For AgBr (rock salt), the share of Ag replaced by Li is varied until the density comes to 4.322 g/cm³ within 0.200 g/cm³. Runs use UPET with PET-OMAD-S. The available settings are 0, 25, 75 and 100 %. Runs at other settings are not possible.

The search starts at 100 % with a result of 3.641 g/cm³.

The first run used an end of the available range and gave a value below the target. Only settings on one side remain, so 75 % is run next. It gives 4.392 g/cm³.

With this result inside the tolerance, the search for 4.322 g/cm³ is complete.